Using the unnamed code with PBEsol, Debye temperature is calculated candidate by candidate to find which of 11 crystals of space group I-42m reaches 324.99 K within 7.00 K.

Previously calculated values of the mean nearest-neighbour distance for all candidates are collected in the table that follows.

```
candidate,mean nearest-neighbour distance (Å)
TaCu3S4,2.27
Cu2HgSiSe4,2.38
HfCo4Ge6,2.33
AlCd2AgSe4,2.49
SrCu2SiS4,2.28
TlCd2AgSe4,2.62
Tl2HgSiTe4,2.81
AlAgHg2Te4,2.70
GaCd2AgSe4,2.50
Zn2AlAgO4,1.89
InCd2AgSe4,2.61
```

Among crystals of space group I-42m, a larger mean nearest-neighbour distance has mostly gone with a lower Debye temperature in earlier results. The choice of candidates follows this trend. Starting with AlAgHg2Te4 yields 159.92 K. Since the value is too low, TaCu3S4 is tried next, having a smaller mean nearest-neighbour distance of 2.27 Å. It yields 237.07 K. Next is Zn2AlAgO4, whose mean nearest-neighbour distance of 1.89 Å is smaller. Its result is 329.26 K. This identifies the crystal sought, which concludes the search.